This section searches 9 crystals of space group Cm that contain selenium for a formation energy of -0.4919 eV/atom, within 0.0200 eV/atom. Calculations are done individually with the unnamed plane-wave code, using rVV10. Values of volume per atom for each candidate, from earlier calculations, are listed below.

| candidate | volume per atom (Å³) |
|---|---|
| NbMoSe4 | 21.866 |
| GaIn5Se6 | 29.799 |
| ReMo3Se2S6 | 19.161 |
| Ge2Sb4Te7Se | 32.088 |
| Sn2Pb2Te3Se3 | 31.450 |
| Mo5Te2Se8 | 22.454 |
| WPbSe2S2 | 25.485 |
| NbSnSeS3 | 23.912 |
| Sb6Te4Se4S | 30.561 |

Among crystals of space group Cm that contain selenium, a larger volume per atom has mostly been found together with a higher formation energy in earlier results. This trend is used to select candidates.

The search starts with ReMo3Se2S6, which gives -0.7262 eV/atom. The result falls short of the target. The next candidate has a larger volume per atom: NbSnSeS3 (23.912 Å³), which gives -0.7281 eV/atom. For NbSnSeS3, the value shifted in the wrong direction. The volume per atom therefore does not determine the result alone, and further candidates are needed. Since the value is below the target, GaIn5Se6 is chosen next for its larger volume per atom of 29.799 Å³. It yields -0.4854 eV/atom. This is the required crystal. The search is complete after three runs.